The goal is a volume per atom of 17.00 Å³, within 0.08 Å³, for Si2Ge2SnC (P3m1). The setting to adjust is the pressure, and each run uses LDA in CP2K 2026.2. You may choose from 0, 2, 4 and 8 GPa, and no other settings are possible.

We start at 4 GPa and obtain 16.64 Å³. So far the result is too low, and it is known that pressure lowers the volume per atom. The search therefore continues with 2 GPa and obtains 17.02 Å³.

The target of 17.00 Å³ is now met within the tolerance, and the search is complete. Exactly 17.00 Å³ corresponds, by interpolation between the runs, to about 2.11 GPa.